I looked for the pressure that brings the effective electron mass of Rb2TaNbO6 (Pmm2) to 0.486 mₑ, within 0.008 mₑ, using r2SCAN in VASP and trying one setting after another. I should add that I can only run the calculations at 0, 5, 10 and 20 GPa and at nothing in between.

The first run, at 10 GPa, gave 0.440 mₑ.

The value was too low. A single run says nothing about the direction, so the second run went to 20 GPa, where the result was 0.399 mₑ.

Drawing a straight line through the last two results puts the target at roughly -1.2 GPa. The closest setting I could use was 0 GPa, and there the result was 0.568 mₑ.

With the target somewhere between the results at 0 GPa and 10 GPa, I chose 5 GPa, between the two, and obtained 0.487 mₑ.

Since this lies within the tolerance, the search was complete after four runs.